This entry determines the pressure at which PbTe (rock salt) attains a volume per atom of 30.4 Å³, within a tolerance of 0.1 Å³. The calculations use LDA and were run in CP2K 2026.2. It should be understood that results can be obtained solely at 0, 1, 2 and 3 GPa.

The first run, at 0 GPa, gives 32.0 Å³.

At this stage the result is too high. It is known that pressure lowers the volume per atom, and the search therefore moves to 1 GPa, where the value is 31.4 Å³.

A straight line through the last two runs reaches the target at about 2.7 GPa. The nearest available setting is 3 GPa, which gives 30.4 Å³.

The result is thus close enough to the target, and the search is complete after three runs.